There are 14 molybdenum-doped crystals to choose from. We want one with a substitution energy of 2.33 eV, give or take 0.20 eV. We calculate one candidate at a time with PBEsol in the unnamed code.

Earlier calculations give the distance to the site's neighbours for each candidate. They are listed in the table below.

```
candidate,crystal structure,defect,mean distance to neighbours (Å)
NbB2,P6/mmm,"Mo-doped, cell of 24 atoms",2.42
TaNbN2,Cmc2_1,"Mo-doped, cell of 32 atoms",2.21
W3Si5Ge,Fmm2,"Mo-doped, cell of 27 atoms",2.62
CrRh3,Cu3Au type,"Mo-doped, cell of 32 atoms",2.67
ZnS,zinc blende,"Mo-doped, cell of 32 atoms",2.31
Ba2LaTaO6,R-3,"Mo-doped, cell of 40 atoms",1.97
V3Ni,Pm-3n,"Mo-doped, cell of 32 atoms",2.70
Cu2O,Pn-3m,"Mo-doped, cell of 48 atoms",2.06
TaN,WC type,"Mo-doped, cell of 36 atoms",2.21
ZrTiSi4,Amm2,"Mo-doped, cell of 30 atoms",2.66
InP,zinc blende,"Mo-doped, cell of 32 atoms",2.34
Ti3In3Ir2,P-62m,"Mo-doped, cell of 24 atoms",2.87
GaP,zinc blende,"Mo-doped, cell of 32 atoms",2.33
ZrTi4N5,C2/m,"Mo-doped, cell of 30 atoms",2.18
```

For molybdenum-doped crystals, earlier results show that the distance to the site's neighbours and the substitution energy mostly move in opposite ways. So a larger distance to the site's neighbours points to a lower substitution energy. I chose candidates with this in mind.

1. First we calculate Mo-doped TaN. It gives 1.49 eV.
2. The result is below the target. The next candidate should have a smaller distance to the site's neighbours. We choose Mo-doped Cu2O, at 2.06 Å. It gives 2.34 eV.

The value is close enough to 2.33 eV. This crystal is the answer.